Exercise: the biaxial strain in the (001) plane that gives LaIrSi3 (I4mm) a chosen c-axis Drude plasma energy

Problem: for LaIrSi3 (I4mm), which biaxial strain in the (001) plane brings the c-axis Drude plasma energy to 3.723 eV within 0.020 eV? Each trial is a PBEsol calculation in the unnamed code. The search is restricted to -2, -1, 0, +1 and +2 %, since no other settings can be run.

Start at 0 %: the result is 3.889 eV.

This is too high, and one run cannot show which way to go, so a second run is made at +1 %. It gives 3.976 eV.

Drawing a straight line through the last two points puts the target near −1.9 %. We run the nearest setting, −2 %, and get 3.728 eV.

This is within the tolerance, and the search stops here, after three runs.